We search 11 crystals that contain gallium for a crystal whose bulk modulus is 115.86 GPa to within 2.00 GPa. Each candidate is calculated separately with MACE-MPA-0, using MACE. The following table collects the formation energy of the candidates, as obtained in earlier calculations.

| candidate | formation energy (eV/atom) |
|---|---|
| Ga3InAs4 (Pm-3m) | −0.0222 |
| Al4GaSb5 (R3m) | −0.1681 |
| Sc3GaIn2N6 (Cm) | −0.8961 |
| AlGa4BAs6 (Cm) | −0.2156 |
| Mn2Al2GaGe (P4mm) | −0.1978 |
| MgGa2O4 (R3m) | −2.2724 |
| AlGa3PN3 (P3m1) | −0.5459 |
| Ga6As3P2N (P3m1) | −0.2605 |
| Sc2AlGa (Cmmm) | −0.5147 |
| MgGa6Fe6 (P6/mmm) | −0.1922 |
| Ga2Ni3Ag3 (Pmmm) | −0.0183 |

Earlier results for crystals that contain gallium show that those with a higher formation energy mostly have a lower bulk modulus, and we use this to guide the choice.

Starting with AlGa4BAs6, we obtain 69.25 GPa. The value is too low. Sc3GaIn2N6, whose formation energy is lower at −0.8961 eV/atom, comes next and gives 124.27 GPa. From a straight line through the two most recent results, the target corresponds to a formation energy of about −0.7921 eV/atom. The closest remaining crystal is AlGa3PN3 (−0.5459 eV/atom), with a result of 116.81 GPa. This crystal meets the target within the tolerance, and no further candidates need to be checked.